# Density across crystals of three elements: locating a target value

The question is which of 16 crystals of three elements has a density of 3.368 g/cm³, within 0.200 g/cm³. The density is calculated with PBE in the unnamed plane-wave code, one candidate at a time. The mean atomic mass of each candidate is already known and listed below.

```
candidate,mean atomic mass (u)
Hf3NbO2 (P-3m1),110.1
LiGe2P3 (P6/mmm),40.9
CaRu2O5 (P4/mmm),40.3
GaInP2 (P-4m2),61.6
Be3ReH (P4/mmm),42.9
BaY3Si (R-3m),86.4
Na2Hg2Se3 (R-3m),97.7
Cd3HgSe4 (I-42m),106.7
Al3WB2 (P4/mmm),47.7
Zr6RuGe (P4/mmm),90.1
Rb2BrCl (R-3m),71.6
Y2AlN3 (P321),41.1
Hf3Si2F (P6/mmm),101.8
ZrPb2O5 (P6/mmm),73.2
RbGeBr2 (P-6m2),79.5
Zn2Si3N3 (P-3m1),32.1
```

Earlier results show a trend among crystals of three elements: the mean atomic mass and the density mostly rise together, so a higher mean atomic mass points to a higher density. The candidates are chosen accordingly.

The first candidate is Y2AlN3, with a density of 4.714 g/cm³.

This is too high, so a crystal with a lower mean atomic mass is next: Zn2Si3N3, with 32.1 u. It gives 3.455 g/cm³.

After two runs, Zn2Si3N3 gives 3.455 g/cm³ and meets the target.